Calculations with PBEsol in VASP are used to determine the biaxial strain in the (001) plane at which the volume per atom of MnFeCo3Ni3 (P4mm) equals 10.63 Å³, within a tolerance of 0.01 Å³. Only the settings 0, +0.75, +1.5 and +2.25 % can be used in the calculations.

The run at 0 % serves as a starting point and gives 10.55 Å³. The value obtained so far is too low. Since stretching a crystal usually gives it more volume, the next run uses +1.5 %, which gives 10.69 Å³. From the last two runs, a linear estimate gives about +0.86 %. The next run is made at +0.75 %, the setting closest to it, with the result 10.63 Å³. With this value the target of 10.63 Å³ is met within the tolerance, and the search is finished.